# Search among crystals of space group Cmcm for a wanted band gap

The question was which of 8 crystals of space group Cmcm would give a band gap of 0.457 eV, with a tolerance of 0.090 eV. Candidates were calculated one after the other with PBE in SIESTA. All structures used here had first been relaxed with r2SCAN. The following table lists the mean atomic mass, already known for each candidate.

| candidate | mean atomic mass (u) |
|---|---|
| HfPd | 142.46 |
| SrHfO3 | 62.82 |
| AgBr | 93.89 |
| InBr | 97.36 |
| HfPt | 186.79 |
| TlBr | 142.14 |
| HfAl | 102.74 |
| MgHf | 101.40 |

For crystals of space group Cmcm, earlier results had shown that the mean atomic mass and the band gap mostly moved in opposite directions, with a higher mean atomic mass giving a smaller band gap. We relied on this when choosing.

The first candidate was MgHf, whose band gap came out at 0.000 eV.

With the result too low, we chose AgBr, whose mean atomic mass of 93.89 u was lower. Its calculation gave 0.402 eV.

This was the crystal in question, found after two runs.